### Screening elemental crystals for a given shear modulus

This section describes how I searched 8 elemental crystals for a shear modulus of 15.29 GPa (within 0.90 GPa), computing the shear modulus for each candidate in turn with PET-MAD-S 1.6 in UPET 0.3.1.

The table below gives the mean nearest-neighbour distance of every candidate, taken from earlier calculations.

| candidate | mean nearest-neighbour distance (Å) |
|---|---|
| Ag (fcc) | 2.9121 |
| Mg (fcc) | 3.1879 |
| Ru (fcc) | 2.6787 |
| Pb (hcp) | 3.5059 |
| Sb (bcc) | 3.2665 |
| Lu (hcp) | 3.4009 |
| Te (P3_121) | 2.8307 |
| Mg (bcc) | 3.0800 |

In earlier results for elemental crystals, the ones whose mean nearest-neighbour distance is larger mostly have a shear modulus that is lower. This trend, which I apply only within elemental crystals, guided the choice. The first candidate is Mg (bcc), whose shear modulus comes out as 16.66 GPa. Since the result exceeds the target, the next candidate has a larger mean nearest-neighbour distance. I took Mg (fcc) (3.1879 Å) and obtained 15.81 GPa. The search therefore ends here, with this crystal as the one sought.